To locate the biaxial strain in the (100) plane at which PbTiO3 (Amm2) attains a density of 8.019 g/cm³ within 0.010 g/cm³, we performed PBE calculations in VASP at several settings. Runs are available at -3, -2, -1 and 0 % and at no other setting.

At 0 %, the starting point of the search, the result is 7.719 g/cm³. As the current result is too low and stretching a crystal usually lowers its density, the search continues on the side this indicates, with −2 %. That run gives 7.917 g/cm³. From a straight line through the last two points, the target should lie at about −3.0 %. The closest setting that can be used is −3 %, which yields 8.018 g/cm³. The result therefore agrees with the target of 8.019 g/cm³ within the tolerance, and no further runs are needed.

Below, the runs are listed one by one in the order in which they were made.

\begin{tabular}{lr}
\hline
strain (\%) & density (g/cm³) \\
\hline
0 & 7.719 \\
-2 & 7.917 \\
-3 & 8.018 \\
\hline
\end{tabular}